Screening crystals of space group P4/mmm that contain selenium for a chosen effective electron mass

Here 8 crystals of space group P4/mmm that contain selenium are screened for an effective electron mass of 0.15 mₑ, with a tolerance of 0.01 mₑ, by calculating one candidate after the other with r2SCAN in VASP 6.6.1.

The table below lists the minimum direct gap for each candidate, taken from earlier calculations.

| candidate | minimum direct gap (eV) |
|---|---|
| Pb4Te2SeS | 0.316 |
| Mg2SeS | 2.912 |
| Ba3GeSe4 | 1.421 |
| Pb4TeSe2S | 0.393 |
| Sr2SeS | 2.758 |
| La2ScAlSe6 | 1.116 |
| Mg3ZnSe4 | 1.283 |
| Pb2TeSe | 0.434 |

In earlier results for crystals of space group P4/mmm that contain selenium, those with a larger minimum direct gap have mostly had a larger effective electron mass as well, and this guides the choice here.

First up is Ba3GeSe4, with a result of 0.24 mₑ. As the result lies above the target, the search continues with Pb2TeSe, where the minimum direct gap is smaller at 0.434 eV, and obtains 0.15 mₑ. This is the crystal we were looking for, so the search stops here.